The question was which of these 12 crystals that contain gallium reaches a formation energy of -1.54 eV/atom, give or take 0.07 eV/atom. I worked through them one by one with PBE in SIESTA.

The table below lists the volume per atom of each candidate, which I took from earlier calculations.

| candidate | volume per atom (Å³) |
|---|---|
| GaIn4As4P (I4mm) | 22.870 |
| AlGaSbAs (R3m) | 27.149 |
| Ga2O3 (C2/m) | 11.089 |
| GaInCdSe4 (I-4) | 28.528 |
| Ga2PN (P3m1) | 16.431 |
| LaZrGa2Pb2 (Amm2) | 26.106 |
| Ga2Pt (antifluorite) | 18.319 |
| Ga2O3 (Cmcm) | 9.746 |
| MgScGaO4 (R3m) | 11.711 |
| GaInSe2 (I222) | 26.895 |
| GaInO3 (R32) | 11.851 |
| GaPb (I-4m2) | 27.313 |

Among crystals that contain gallium, a larger volume per atom has mostly gone with a higher formation energy in earlier results. I let that steer which candidate to try.

I started with GaInCdSe4, whose formation energy came out at -0.63 eV/atom. The result exceeded the target, and a candidate with a smaller volume per atom was chosen, GaIn4As4P at 22.870 Å³. This gave -0.03 eV/atom. This didn't follow the rule: GaIn4As4P took me further from the target. Evidently volume per atom doesn't decide everything, so I continued. Since the result exceeds the target, the next candidate has a smaller volume per atom. I took Ga2O3 (Cmcm) (9.746 Å³) and obtained -1.57 eV/atom. So this one fits, and I did not need to look further.